This search finds the share of Sb replaced by Sn that gives GaInSb2 (P3m1) a lattice parameter c of 7.402 Å, within 0.002 Å. Each run is a MACE-MPA-0 calculation in MACE. No setting other than 0, 5.56, 12.5 and 25 % can be run.

The search starts at 5.56 %, which gives 7.398 Å. The value lies below the target. With one point the direction is unknown, so a second run follows at 12.5 %, giving 7.409 Å. The search ends without a match. The neighbouring settings 5.56 % and 12.5 % give results on either side of 7.402 Å, both outside the tolerance. 5.56 % comes closest, with 7.398 Å. Linear interpolation puts the target at about 8.1 %.